Here we search 10 crystals that contain oxygen for one with a mean nearest-neighbour distance of 1.83 Å, accepting a deviation of 0.01 Å. The calculations, made one candidate at a time, use RPBE in SIESTA 5.4.2.

The table below gives the mean atomic mass of each candidate, which is known in advance.

```
candidate   structure  mean atomic mass (u)
SnO2           rutile                  50.2
Hf2TiSnO8          Cm                  54.3
Zn2CdO3            Cm                  48.5
KScHf2O6         Amm2                  53.7
BaSrHf2O6      P4/mmm                  67.8
LiLaZrHfO6        I-4                  51.2
AlGaIn2O6          R3                  42.2
TiTaO4           Cmmm                  48.8
LaGa2BiO6         R32                  58.3
TiO2            Fd-3m                  26.6
```

Within crystals that contain oxygen, earlier results show that the mean nearest-neighbour distance is mostly larger when the mean atomic mass is higher. This observation guides the choice that follows. We begin with BaSrHf2O6. Its mean nearest-neighbour distance comes out as 2.28 Å. We are above the target, so we look for a lower mean atomic mass. The choice falls on TiO2, with 26.6 u, which gives 1.83 Å. Since the value lies within the tolerance, this is the crystal we set out to find. In total the search required two runs.